The maximum zone-centre phonon frequency without LO shift of crystals of space group Cm and a search for a set value

Which of 13 crystals of space group Cm has a maximum zone-centre phonon frequency without LO shift of 613.1 cm⁻¹, within 20.0 cm⁻¹? We calculate the maximum zone-centre phonon frequency without LO shift for one candidate at a time, using PET-MAD-S 1.6 in UPET 0.3.1.

We already have the mean nearest-neighbour distance for each candidate from earlier calculations. Here they are.

```
candidate,mean nearest-neighbour distance (Å)
MgCd5TeSe5,2.64
Al5SbAs3P3,2.42
WSnO5,1.90
Ga2InAsN2,2.07
Zn2Sn2Te3Se,2.74
AlGa3Sb3P,2.52
In3BAs2P2,2.31
Ba2Sn2N3F3,2.24
Al2GaPN2,1.99
Al2GaBSb4,2.48
Mg2Zn3Te4S,2.56
GePb4C,2.37
Ge2BiSbTe5,2.83
```

The choice was guided by earlier results for crystals of space group Cm. In that group, those with a larger mean nearest-neighbour distance mostly have a lower maximum zone-centre phonon frequency without LO shift. First we calculate Ge2BiSbTe5. It gives 165.2 cm⁻¹. Since the result is too low, we look for a smaller mean nearest-neighbour distance. Ba2Sn2N3F3 has 2.24 Å. Its result is 715.3 cm⁻¹. Fitting a straight line to the last two results, we expect the target at a mean nearest-neighbour distance of about 2.35 Å. The best match left is GePb4C, with 2.37 Å. This gives 604.5 cm⁻¹. That matches the target of 613.1 cm⁻¹ within the tolerance. The search ends with this crystal.